# A target minimum direct gap among crystals of space group Cc

The goal is to find, among 8 crystals of space group Cc, one with a minimum direct gap of 1.358 eV to within 0.090 eV. We compute the minimum direct gap candidate by candidate, using AM05 in SIESTA 5.4.2. Just so it's clear where the structures come from, they had been relaxed with PBEsol beforehand, not with the method used for these values. The table gives the mean atomic mass for all the candidates, known beforehand.

\begin{tabular}{lr}
\hline
candidate & mean atomic mass (u) \\
\hline
Mg2SiSnO6 & 29.1 \\
Mg2HfSiO6 & 35.1 \\
Ge2PNO & 41.2 \\
Mg2SiGeO6 & 24.5 \\
InAuS3 & 81.6 \\
Cu2GeS3 & 49.3 \\
GaInS3 & 56.1 \\
SiGeP2O & 35.7 \\
\hline
\end{tabular}

So for crystals of space group Cc, earlier results say the mean atomic mass and the minimum direct gap mostly move in opposite directions. A higher mean atomic mass tends to mean a smaller minimum direct gap, and we pick on that basis.

Our first calculation is for Mg2HfSiO6, which comes to 4.919 eV. The result exceeds the target, and the search turns to a higher mean atomic mass. The choice is InAuS3, at 81.6 u, which yields 1.439 eV. So the search is over, since this crystal is the one being looked for.